## Finding the share of N replaced by P that gives BN (single layer) the right in-plane Young's modulus

Calculations with PBE in CP2K are used to track down the share of N replaced by P at which the in-plane Young's modulus of BN (single layer) comes to 247.48 N/m, allowing a margin of 10.00 N/m. Because runs can only be performed at 0, 33.3, 66.7 and 100 %, the question comes down to choosing among these settings.

The search begins at 100 %, where the result is 136.62 N/m. The search began at the edge of the range, where the result turned out too low. That narrowed the options to settings on one side only, and the following run, with 66.7 %, gives 164.26 N/m. Heading the right way but not yet far enough, the search pushes on to 33.3 %, where the result is 207.81 N/m. Fitting a straight line to the last two points puts the target near 3 %. At 0 %, the nearest setting available, the result is 275.13 N/m. In the end no setting hits the mark. The neighbouring settings 0 % and 33.3 % give results that bracket the target of 247.48 N/m, yet neither falls within the tolerance. The closer of the two is 0 %, at 275.13 N/m, and a straight line between the two results would reach the target at roughly 14 %.

For reference, all of these runs are collected here in the sequence in which they were made.

```
share replaced (%)  in-plane Young's modulus (N/m)
100                                         136.62
66.7                                        164.26
33.3                                        207.81
0                                           275.13
```